Searching single layers for a given maximum atomic spin moment

Using SIESTA with LDA, the maximum atomic spin moment is calculated for one of 16 single layers after another, until one comes within 0.2 μB of 3.3 μB. The structures used here come from an earlier relaxation with rev-vdW-DF2.

The density of states near the Fermi level of each candidate comes from earlier calculations and is collected in the following table.

| candidate | DOS within 0.2 eV of the Fermi level (states/eV per atom) |
|---|---|
| CrTe2 | 0.655 |
| MnPSe3 | 0.398 |
| Fe2NiSe3 | 0.656 |
| CrAsSe4 | 0.511 |
| Fe2PBr | 0.709 |
| CrSbS3 | 0.480 |
| TaCrTe4 | 0.321 |
| CrPt3Se8 | 0.497 |
| MnGa2S4 | 0.354 |
| CoSnCl6 | 0.824 |
| TiCl3 | 0.674 |
| Mn2TeSe | 0.597 |
| MnGe2Te4 | 0.459 |
| FeI2 | 1.294 |
| VS2 | 0.982 |
| CuCl2 | 1.054 |

As a guide, earlier results show that single layers with a higher density of states near the Fermi level mostly have a smaller maximum atomic spin moment.

The search starts with CrPt3Se8, which gives 2.8 μB. That is too low, so the next candidate has a lower density of states near the Fermi level: MnGa2S4, with 0.354 states/eV per atom. It gives 3.8 μB. A straight line through the last two results puts the target at a density of states near the Fermi level of about 0.425 states/eV per atom. Of the candidates left, MnPSe3 comes nearest, at 0.398 states/eV per atom, and gives 4.2 μB. Against the rule of thumb, MnPSe3 ends up further from the target. Clearly the density of states near the Fermi level is not the only thing that matters here, so the search continues. Since the result is above the target, a crystal with a higher density of states near the Fermi level comes next. CrSbS3, at 0.480 states/eV per atom, gives 2.9 μB. Drawing a straight line through the two latest results, the target should lie near a density of states near the Fermi level of 0.455 states/eV per atom. The closest remaining candidate is MnGe2Te4 (0.459 states/eV per atom), which yields 3.2 μB. MnGe2Te4 comes in at 3.2 μB, which meets the target.